Locating the thickness of a film with (10-11) faces that gives SrMg2As2 (P-3m1) a chosen electron affinity

Target: an electron affinity of 2.492 eV for SrMg2As2 (P-3m1), within 0.005 eV. The setting varied is thickness of a film with (10-11) faces, and each run uses PBEsol in the unnamed plane-wave code. The choice of setting is confined to 6.8, 10.1, 13.5 and 16.9 Å.

First run: 2.401 eV at 6.8 Å. The search began at one end of the range, where the value came out too low. Moving to the only side left, 10.1 Å gives 2.468 eV. The last step helped but did not reach the target. The next run, at 13.5 Å, gives 2.494 eV. That meets the target of 2.492 eV within the tolerance, and the search stops after three runs.